The aim is to find the pressure that gives CuH4C5SN3 (P2_1) a band gap of 1.335 eV, to within 0.007 eV. Runs with r2SCAN+rVV10 in VASP settle the question. Runs are available only at the following settings: 0, 2, 4 and 6 GPa.

The first run, at 0 GPa, gives 1.471 eV. Since the first value, taken at one end of the available settings, was too high, the remaining candidates all lie on a single side. Next comes 2 GPa, and it gives 1.427 eV. From a straight line through the two latest results, the target should be reached at roughly 6.2 GPa. At 6 GPa, the nearest setting available, the result is 1.336 eV. This is close enough to 1.335 eV, so no further runs are needed.